This search looked for a crystal among 12 crystals of space group Pm that contain sulfur whose mean nearest-neighbour distance was 2.75 Å to within 0.02 Å. Each candidate was calculated separately with rev-vdW-DF2 in CP2K 2026.2. The candidates and their known mean atomic mass were as follows.

| candidate | mean atomic mass (u) |
|---|---|
| NbW3Se2S6 | 82.89 |
| TaSnSe2S2 | 86.95 |
| NbMo3SeS7 | 57.01 |
| WSn3Te7S | 122.10 |
| Mo4TeSe3S4 | 73.05 |
| Pb4Te2SeS | 149.38 |
| LiAuH2S2 | 45.01 |
| V2W2SeS7 | 64.41 |
| Mo4TeSe4S3 | 76.96 |
| Re4TeSe4S3 | 107.04 |
| Nb3WTe7S | 115.65 |
| Ta3WTe7S | 137.66 |

For crystals of space group Pm that contain sulfur, earlier results indicated that mean nearest-neighbour distance mostly rose with mean atomic mass, with a higher mean atomic mass giving a larger mean nearest-neighbour distance. Candidates were chosen accordingly.

For the first candidate, LiAuH2S2, the calculated mean nearest-neighbour distance was 1.72 Å. Since the last result fell short of the target, Ta3WTe7S was tried next, as its mean atomic mass of 137.66 u was higher. It gave 2.74 Å. This crystal met the tolerance, and the search ended with it. In total, two runs were made.